## Tuning the mean nearest-neighbour distance of NiO2 (CdI2 type) by strain along [1-100] under uniaxial stress

The question is at which strain along [1-100] under uniaxial stress the mean nearest-neighbour distance of NiO2 (CdI2 type) reaches 1.8483 Å, within 0.0004 Å. We answer it with HSE06+D3 calculations in VASP. Each run must use one of the settings -1.6, -0.8, 0, +0.8 and +1.6 %. Other settings are not available.

At 0 %, the first calculation gives 1.8463 Å. Known from physics: stretching a crystal usually moves its atoms apart. With the current value too low, the search moves to +1.6 % and obtains 1.8482 Å. The target is reached within the tolerance after two runs, and the search is complete.